Searching over the share of Cl replaced by Br for a chosen mean nearest-neighbour distance of LiCl (rock salt)

Here the goal is a mean nearest-neighbour distance of 2.54 Å for LiCl (rock salt), within 0.01 Å, and the setting to vary is share of Cl replaced by Br. All runs use LAK in VASP. Runs were only possible at 0, 25, 50, 75 and 100 %, so the answer is limited to those points.

The first run, at 100 %, gives 2.75 Å. With the first run at the end of the range already too high, the search could only move one way. Running 50 % gave 2.67 Å. Since the change was in the right direction but too small, 25 % comes next, with 2.61 Å. That moved the right way but not far enough, so the next run is at 0 %, further on. It gives 2.54 Å. With that, the target is met within tolerance and no further runs are needed.